Using PET-MAD-S 1.6 in UPET 0.3.1, we calculate the Young's modulus of 13 crystals of space group P3m1 one by one until one reaches 12.5 GPa within 2.0 GPa. The following table collects the mean nearest-neighbour distance of the candidates, taken from earlier calculations.

| candidate | mean nearest-neighbour distance (Å) |
|---|---|
| Zn3TeSeS | 2.43 |
| MgZnCd4S6 | 2.47 |
| SiSn2Pb5 | 2.82 |
| GaInBi2 | 2.80 |
| MgZn2AsP | 2.52 |
| NaPdPtSb | 2.71 |
| Hg4Se3S | 2.64 |
| Zn3Cd3Te5Se | 2.68 |
| AlIn2B5N8 | 1.64 |
| In3P2N | 2.36 |
| Ca2BiCl | 2.90 |
| MgHgTeSe | 2.67 |
| Ga4Sb2AsP | 2.49 |

The search draws on earlier results for crystals of space group P3m1, in which the Young's modulus is mostly lower where the mean nearest-neighbour distance is larger. The search starts with Hg4Se3S and yields 39.5 GPa. The result exceeds the target. We therefore pick GaInBi2, whose mean nearest-neighbour distance is larger at 2.80 Å, and obtain 46.1 GPa. The rule of thumb fails for GaInBi2, whose result moves away from the target, showing that the mean nearest-neighbour distance does not settle everything. The search proceeds. Since the value lies above the target, we choose a larger mean nearest-neighbour distance and calculate Ca2BiCl (2.90 Å), which gives 13.7 GPa. This crystal is the one the search looks for, so it ends here.